Target: a minimum direct gap of 2.57 eV (within 0.10 eV) among 9 crystals that contain scandium. Candidates are calculated one at a time with PBE0 using VASP. All crystal structures are those relaxed with LDA before the present runs.

The candidates and their mean atomic masses, known in advance:

| candidate | mean atomic mass (u) |
|---|---|
| ScInN2 (P3m1) | 46.95 |
| Sc3InN4 (Cmmm) | 38.21 |
| ScN (P6_3/mmc) | 29.48 |
| Sc2AlIn3N6 (P31m) | 45.45 |
| Sc3AlN4 (Cmmm) | 27.23 |
| Sc3GaN4 (Cmmm) | 32.58 |
| La3ScO6 (P3m1) | 55.77 |
| Sc3GaO6 (R3) | 30.06 |
| ScTaO4 (I-4m2) | 48.32 |

The candidates are crystals that contain scandium. Earlier results for crystals that contain scandium indicate that a higher mean atomic mass mostly comes with a larger minimum direct gap, and this guides which candidate is tried.

ScInN2 comes first and gives 2.97 eV.

Too high: the search moves to a lower mean atomic mass, choosing Sc2AlIn3N6 (45.45 u). The result is 3.40 eV.

With Sc2AlIn3N6, the result moved the wrong way despite its mean atomic mass. Other factors play a part, and the search goes on. The next candidate, Sc3GaN4, has a lower mean atomic mass of 32.58 u and gives 2.21 eV.

A linear estimate through the last two points gives a mean atomic mass of about 36.47 u, so Sc3InN4, at 38.21 u, is next. It yields 2.53 eV.

With this result the crystal meets the target of 2.57 eV, after four runs in all.